Search among nitrogen interstitials in crystals that contain nitrogen for a given defect formation energy

Using PBE in Quantum ESPRESSO 7.5, candidates from 10 nitrogen interstitials in crystals that contain nitrogen are calculated one after another to find a defect formation energy of 8.2 eV, within 0.2 eV.

Listed below is the maximum shift of a host atom of every candidate, as obtained in earlier calculations.

```
candidate  crystal structure                                                                      defect  max. shift of a host atom (Å)
Si3N4                  Fd-3m                                            N interstitial, cell of 29 atoms                           0.64
HfTiN                 Pmn2_1                                            N interstitial, cell of 25 atoms                           0.18
ZrN                   I4/mmm  N interstitial, −0.75% biaxial strain in the (001) plane, cell of 33 atoms                           0.31
GaInN2                  P3m1                                            N interstitial, cell of 37 atoms                           0.56
NbN                  WC type                                            N interstitial, cell of 37 atoms                           0.63
AlB2N3                Cmc2_1                                            N interstitial, cell of 49 atoms                           0.55
Si5Ge7N16                 P1                                            N interstitial, cell of 29 atoms                           0.50
TaN                  WC type                                            N interstitial, cell of 37 atoms                           0.63
Ti2N                P4_2/mnm                                            N interstitial, cell of 25 atoms                           0.07
AlN              zinc blende                                            N interstitial, cell of 55 atoms                           0.56
```

The choice draws on earlier results for nitrogen interstitials in crystals that contain nitrogen: those with a larger maximum shift of a host atom mostly show a higher defect formation energy.

Starting with the N interstitial in Si5Ge7N16, the calculation gives 4.6 eV. Since the result is below the target, the next candidate has a larger maximum shift of a host atom. The choice is the N interstitial in Si3N4 (0.64 Å), which gives 8.1 eV. Thus the crystal being looked for is found after two runs.